## Thickness of a film with (100) faces required for a given work function in NbWSi2Ge2 (C2/m)

Calculations with PBEsol in SIESTA 5.4.2 locate the thickness of a film with (100) faces that brings the work function of NbWSi2Ge2 (C2/m) to 4.178 eV, within 0.004 eV. Structural relaxation preceded the calculations and was done with r2SCAN. The runs are restricted to 4.1, 8.1, 12.2 and 16.3 Å.

Initially, at 4.1 Å, the value is 4.420 eV.

A value above the target at the outermost setting leaves settings on one side only. The next, 12.2 Å, yields 4.177 eV.

The target of 4.178 eV is thus met within the tolerance.